A crystal is sought among 12 crystals of space group I-42m whose formation energy lies within 0.100 eV/atom of -2.622 eV/atom. The candidates are calculated in turn with r2SCAN, run in VASP.

Values of mean nearest-neighbour distance, known from earlier calculations, are as follows for each candidate.

| candidate | mean nearest-neighbour distance (Å) |
|---|---|
| AlAgHg2Te4 | 2.7106 |
| Cu2HgSiSe4 | 2.3817 |
| Ga2CdGeAs4 | 2.4696 |
| Al4As3P | 2.4099 |
| In4GeSb2Te | 2.7180 |
| K3AsS4 | 2.5397 |
| SrNb2PbO6 | 2.1658 |
| K2CaSiO4 | 1.9756 |
| Li2HgSiTe4 | 2.6189 |
| GaInCu2S4 | 2.3234 |
| ZrAl2PbO6 | 1.9952 |
| NbV8MoSi6 | 2.4484 |

Among crystals of space group I-42m, earlier results show a common trend: the larger the mean nearest-neighbour distance, the higher the formation energy, in most cases. This trend directs the search.

1. We start with GaInCu2S4, which gives -0.682 eV/atom.
2. Since the value exceeds the target, we turn to a crystal with a smaller mean nearest-neighbour distance, K2CaSiO4 (1.9756 Å). Its result is -2.546 eV/atom.

This crystal is the one sought, and the search ends.